Using r2SCAN in the unnamed plane-wave code, the density was calculated for one candidate at a time, to find which of 10 crystals that contain germanium reaches 9.0 g/cm³, within 0.2 g/cm³.

The candidates are listed below together with their mean atomic mass, which was already available.

| candidate | mean atomic mass (u) |
|---|---|
| ZrTi2VSi6Ge2 (C222) | 46.0 |
| Au2GeP2 (Cmcm) | 105.7 |
| CrWSi2Ge2 (Amm2) | 72.9 |
| CuGePS (R3m) | 49.8 |
| Pd3GePb2 (R-3m) | 134.4 |
| Si2GeN4 (Imma) | 26.4 |
| Ni3Ge (P6_3/mmc) | 62.2 |
| Si5Ge5Pb2 (P3m1) | 76.5 |
| ZnAg2GeSe2S2 (Fmm2) | 72.0 |
| Si5Ge2SnC4 (P3m1) | 37.7 |

Earlier data on crystals that contain germanium point the way here. Those with a higher mean atomic mass mostly show a higher density. A first calculation for Si5Ge2SnC4 yields a density of 4.4 g/cm³. The result lies below the target. We therefore moved to a higher mean atomic mass and tried Si5Ge5Pb2 (76.5 u), which gives 5.2 g/cm³. The value falls short, which points to a crystal with a higher mean atomic mass. Next is Pd3GePb2 (134.4 u), giving 11.7 g/cm³. A straight line through the last two results puts the target at a mean atomic mass of about 110.3 u. Of the crystals left, Au2GeP2 comes nearest (105.7 u), and it gives 8.8 g/cm³. This crystal is the one we were looking for, so the search stops here.